## Finding the shear strain between [001] and [110] that gives Sc2Si2O7 (Fd-3m) a chosen band gap

Goal: a band gap of 4.31 eV for Sc2Si2O7 (Fd-3m), within 0.01 eV, by choosing the shear strain between [001] and [110]. Method: SCAN, run in VASP. Before these calculations, all structures had been relaxed with r2SCAN. Only the settings 0, +2.25, +4.5 and +6.75 % are open to us.

First run: at 0 %, the result is 4.33 eV. The first run used an extreme setting. Its value is too high. Only settings on one side remain. The next run uses +2.25 %. It gives 4.31 eV. That result is close enough to the target of 4.31 eV. The search stops here.